# Li2TiZnH8 (P-1): setting the minimum direct gap by adjusting the strain along [001] under uniaxial stress

The aim was a minimum direct gap of 1.154 eV for Li2TiZnH8 (P-1), within 0.004 eV, by adjusting the strain along [001] under uniaxial stress. All runs were PBEsol calculations in VASP 6.6.1. I should mention that I'm limited to -3, -1.5, 0, +1.5 and +3 %, and runs at any other setting aren't possible.

At 0 %, the starting point, the result was 1.178 eV. That is above the target. To see which way the value moves, a second run was needed, and at −3 % it gave 1.245 eV. Drawing a straight line through the last two results gives about +1.1 % for the target. The closest setting I could use was +1.5 %, and there the result was 1.151 eV. That falls within the tolerance, so no further runs were needed.